At which biaxial strain in its plane does the band gap of Al2GaIn3Se6 (single layer) reach 1.63 eV, within 0.01 eV? Calculations with PBEsol in VASP 6.6.1 can answer this. Runs were possible at a fixed set of settings only. These were 0, +0.75, +1.5 and +2.25 %.

The first run is at 0 %. It gives 1.74 eV. With +1.5 %, the value is 1.62 eV. This setting comes next because the first run, at one end of the range, gave a value that was too high. Only one side was left to try. This is close enough to the target of 1.63 eV. The search stops after two runs. The runs suggest, by interpolation, that 1.63 eV itself is reached at about +1.375 %.